The task is to find the share of N replaced by As at which BN (zinc blende) has a lattice parameter a of 4.2378 Å, to within 0.0600 Å. The calculations use r2SCAN in the unnamed code. The choice of settings is limited to 0, 25, 50, 75 and 100 %.

A first run at 75 % returns 4.5156 Å.

Since the value is too high and the direction is unknown, we try 100 %. This gives 4.7839 Å.

The last two runs define a line that meets the target near 49 %. Running at 50 %, the nearest setting, gives 4.2420 Å.

The result lies within the tolerance, and the target of 4.2378 Å is met after three runs.

The table below lists all runs described above, in the order in which they were made.

| share replaced (%) | a (Å) |
|---|---|
| 75 | 4.5156 |
| 100 | 4.7839 |
| 50 | 4.2420 |